At which pressure does the band gap of YInN2 (R-3m) reach 1.877 eV, within 0.009 eV? You answer this with AM05 calculations in Elk 10.4.9. The crystal structures were relaxed with PBEsol before these calculations. Only the settings 0, 1.5, 3 and 4.5 GPa are available for runs.

You start at 0 GPa and obtain 1.688 eV. Since the first run sits at an end of the available range and falls short of the target, the search continues on the one side that is left. The next run uses 1.5 GPa and gives 1.752 eV. From a linear estimate, the target lies at about 4.4 GPa. You run the nearest setting, 4.5 GPa, which gives 1.875 eV. With this result the search is complete.